# Finding the biaxial strain in the (100) plane that gives VInN2Cl2 (Cm) a chosen volume per atom

Calculations with PBE+D3(BJ) in VASP 6.6.1 seek the biaxial strain in the (100) plane at which the volume per atom of VInN2Cl2 (Cm) equals 18.29 Å³, within 0.04 Å³. Runs can be made at -3, -2, -1 and 0 % only.

A first calculation at -3 % yields 18.03 Å³.

The result so far was too low. Since stretching a crystal usually gives it more volume, the next run used -1 %. It gave 18.51 Å³.

A linear estimate from the last two runs puts the target near -1.9 %. The closest setting is -2 %, which gives 18.27 Å³.

The value is within the tolerance of the target, so the search stopped.